At which share of Co replaced by Ni does the lattice parameter b of FeCo (C2/m) reach 2.8509 Å, within 0.0050 Å? Calculations with PBE in the unnamed plane-wave code are used to answer this. Calculations are available at 0, 8.33, 12.5 and 25 % and at no other settings.

At 8.33 %, the starting point, the result is 2.8318 Å.
This is too low. Since a single run does not show in which direction to move, a second run is made at 0 %. It gives 2.8267 Å.
Having gone in the wrong direction, the search continues on the opposite side at 12.5 %, where the result is 2.8370 Å.
A straight line through the last two runs reaches the target at about 29.4 %. The nearest available setting is 25 %, which gives 2.8600 Å.
No available setting meets the target of 2.8509 Å within the tolerance. It lies between the results for 12.5 % and 25 %, which are neighbours, and the nearer one is 25 %, giving 2.8600 Å. Joining the two results by a straight line gives about 20.1 %.